### A worked search: matching a target Debye temperature among crystals of space group P3m1

Here we search 11 crystals of space group P3m1 for one with a Debye temperature of 474.47 K, with a tolerance of 10.00 K. Each step is a SevenNet-l3i5 calculation in SevenNet for a single candidate.

The table below gives the mean atomic mass of each candidate, which we know beforehand.

\begin{tabular}{lr}
\hline
candidate & mean atomic mass (u) \\
\hline
VWC & 82.3 \\
In2CO & 64.4 \\
Al6As5P & 47.3 \\
ZrHfTaN3 & 82.1 \\
MgCd2Hg3S6 & 86.9 \\
Zn5CoO6 & 40.2 \\
Zn5Cd3S8 & 57.5 \\
MgZnO2 & 30.4 \\
YScAlN3 & 33.8 \\
GeSnPbC & 102.6 \\
ZrHfVN3 & 60.4 \\
\hline
\end{tabular}

A useful pattern from earlier results: among crystals of space group P3m1, a higher mean atomic mass mostly comes with a lower Debye temperature. We will use this as a guide.

First up is GeSnPbC, for which we obtain 162.77 K.

We are below the target, so we go to Al6As5P, whose mean atomic mass of 47.3 u is lower. This gives 361.31 K.

The result is below the target. Following the rule of thumb, we move to a lower mean atomic mass and choose MgZnO2 (30.4 u), which gives 467.57 K.

This crystal matches the target closely enough, and the search is complete.